The question here is at which pressure the lattice parameter c of LaLuAl2O6 (P4/mmm) reaches 7.42 Å, within 0.01 Å. We answer it with calculations using PET-OMAD-S in UPET. Results can be looked up for the settings 0, 3, 6 and 12 GPa, but not for any intermediate setting.

A first calculation at 0 GPa yields 7.46 Å. Given that the value is too high and that pressure usually shortens the lattice parameters, the appropriate next setting is 6 GPa. It yields 7.38 Å.

A linear estimate from the last two runs puts the target near 3.0 GPa. We use the closest available setting, 3 GPa, and get 7.42 Å. That is close enough to the target of 7.42 Å, and the search ends after three runs.